Which thickness of a film with (111) faces gives K2S (antifluorite) an electron affinity of 0.84 eV, within 0.01 eV? We address this with TPSS calculations in VASP. All structures had been relaxed with r2SCAN before these calculations. Calculations are available only at 4.2, 8.5, 12.7 and 17 Å.

The first run, at 4.2 Å, gives 1.02 eV. At the edge of the available range, the first setting gives a value above the target. The search is thus restricted to one side. Setting 12.7 Å is tried next and yields 0.86 eV. The last step went the right way but not far enough. We continue to 17 Å. It gives 0.84 eV. It matches 0.84 eV within the tolerance. The search ends after three runs.